Ta2O5 (Pmmn): locating the share of Ta replaced by Nb that yields a chosen lattice parameter a

This entry records a search for the share of Ta replaced by Nb at which Ta2O5 (Pmmn) has a lattice parameter a of 3.8756 Å, to within 0.0009 Å. All runs use MACE-MPA-0 in MACE 0.3.16. No settings other than 25, 50, 75 and 100 % could be computed in this series.

A first calculation was made at 75 %. It gave 3.8833 Å. As the value is too high and the direction is not yet known, a second point was calculated at 100 %. The result was 3.8753 Å. The result agrees with the target of 3.8756 Å within the tolerance, so no further runs are needed. The search took two runs.